**The Young's modulus of crystals of space group Pmm2: looking for a target value**

The question in this section is which of 11 crystals of space group Pmm2 has a Young's modulus of 184.47 GPa, to within 4.00 GPa. The Young's modulus was calculated one candidate at a time with EAM in LAMMPS 22 Jul 2025. The following table shows the volume per atom of each candidate, which was obtained in earlier calculations.

```
candidate    volume per atom (Å³)
CoAgAu2                    15.519
CoCuAg2                    14.587
FeCo2Ni4Cu                 11.157
Co4Ni3Cu5                  11.430
Co3Ni3Cu2                  11.201
ZrPd6Mo                    16.259
Fe2NiPd                    12.518
AgAuPd2                    15.797
CuPtMo2                    15.128
Fe3Co4Ni5                  11.168
Fe8Co4Ni3Pd                11.665
```

For crystals of space group Pmm2, earlier results suggest that a larger volume per atom usually goes with a lower Young's modulus. This trend helped to decide which candidate to try next.

First, AgAuPd2 was calculated, and the result is 109.66 GPa.

The result falls short of the target, so Fe8Co4Ni3Pd was chosen for its smaller volume per atom (11.665 Å³). It gives 118.21 GPa.

The value is below the target, so the next candidate has a smaller volume per atom. This is Fe3Co4Ni5 (11.168 Å³), which gives 163.36 GPa.

As this is too low, a crystal with a smaller volume per atom was needed, and FeCo2Ni4Cu, at 11.157 Å³, gives 182.53 GPa.

As this falls within the tolerance, this crystal is the one sought, and no further crystals were examined.